**Si (diamond): setting the density through the choice of pressure**

I searched for the pressure that gives Si (diamond) a density of 2.396 g/cm³, accepting a deviation of 0.007 g/cm³. All runs used SCC-DFTB with DFTB+ 25.1. No settings other than 0, 1.5, 3, 4.5 and 6 GPa can be used for the runs.

At 0 GPa, the calculation gives 2.293 g/cm³. Because pressure raises the density, and the current value is too low, the appropriate next step is 3 GPa. The run there gives 2.360 g/cm³.

Drawing a straight line through the two most recent points puts the target near 4.6 GPa, so the next run is at 4.5 GPa, the closest setting available, and it yields 2.393 g/cm³. This lies within the tolerance, so the search ends here.